Which of these 12 crystals of space group Amm2 has a formation energy of -0.47 eV/atom, give or take 0.10 eV/atom? We go through them one by one, computing the formation energy with MACE-MPA-0 in MACE 0.3.16.

The earlier calculations give us the mean nearest-neighbour distance of every candidate, as the table shows:

| candidate | mean nearest-neighbour distance (Å) |
|---|---|
| Co9Cu | 2.478 |
| TiTaN2 | 2.180 |
| Ta2Mo2Si5Ge3 | 2.655 |
| Ba3Ca3Hg4 | 3.341 |
| KNbO3 | 2.092 |
| Ni5PdGe3 | 2.403 |
| Ta2Co11NiMo2 | 2.492 |
| KTiSn2O6 | 2.026 |
| ScNb2VB4 | 2.098 |
| Y3BiSeSO4 | 2.447 |
| MgCd2SnO4 | 2.083 |
| Cu2AuSn | 2.722 |

Earlier results for crystals of space group Amm2 show that a larger mean nearest-neighbour distance mostly goes with a higher formation energy, and we use that to pick the next candidate.

1. Our first pick is Y3BiSeSO4. It comes out at -2.62 eV/atom.
2. The value is too low. The next choice is therefore Ba3Ca3Hg4, which has a larger mean nearest-neighbour distance of 3.341 Å, and its result is -0.43 eV/atom.

With that result, close to -0.47 eV/atom, this crystal is the one the search was looking for.